The share of In replaced by Ga at which InN (wurtzite) attains a mean nearest-neighbour distance of 2.0568 Å, within 0.0100 Å, is sought through calculations with PET-OMAD-S in UPET 0.3.1. The computed data cover only the settings 0, 25, 50, 75 and 100 %.

A first calculation at 100 % yields 1.9461 Å. The next run uses 75 % and gives 1.9691 Å. It lies on the only remaining side, because the first run, at an extreme setting, was too low. The last step went the right way but not far enough, so 50 % is next, giving 2.0017 Å.

By a straight line through the two latest runs, the target lies at about 8 %, so 0 % is next, giving 2.1585 Å. A linear estimate places the target at about 32 %. The run at the nearest setting, 25 %, yields 2.0518 Å. This is within the tolerance of the target, and the search ends.